## Density of crystals that contain silicon: locating a target value

Search among 11 crystals that contain silicon for a density of 7.9 g/cm³, within 0.2 g/cm³. Each candidate is calculated separately with PBE, using GPAW 26.7.0. The table below gives the known mean atomic mass of each candidate.

\begin{tabular}{lr}
\hline
candidate & mean atomic mass (u) \\
\hline
SnSiO4 (P6\_3) & 35 \\
TiCoNiSi6 (P3m1) & 37 \\
HfSi5Ge6 (C2) & 63 \\
V2GaAg4Si (R-3m) & 79 \\
Mg8Si3Sn (Pm-3m) & 33 \\
Si6GeSn2C7 (P3m1) & 35 \\
TaW2Si6 (C222) & 80 \\
TaSiSnC (P3m1) & 85 \\
Si4Ge3Sn (Pm) & 56 \\
Si5SnC2 (P-42m) & 35 \\
CeCu2SiGe (I4mm) & 74 \\
\hline
\end{tabular}

Within crystals that contain silicon, earlier results show that candidates with a higher mean atomic mass mostly have a higher density. The next candidate is chosen accordingly.

The search begins with TaW2Si6, which gives 9.5 g/cm³. To lower the result, HfSi5Ge6 is taken next, with a lower mean atomic mass of 63 u. It gives 4.5 g/cm³. Fitting a straight line to the last two results gives a mean atomic mass of roughly 75 u. Of those left, CeCu2SiGe (74 u) is nearest, and its value is 7.1 g/cm³. A line through the last two points meets the target at a mean atomic mass of about 77 u. V2GaAg4Si, with 79 u, lies closest and yields 8.0 g/cm³. The result is within the tolerance, so this is the crystal that was looked for.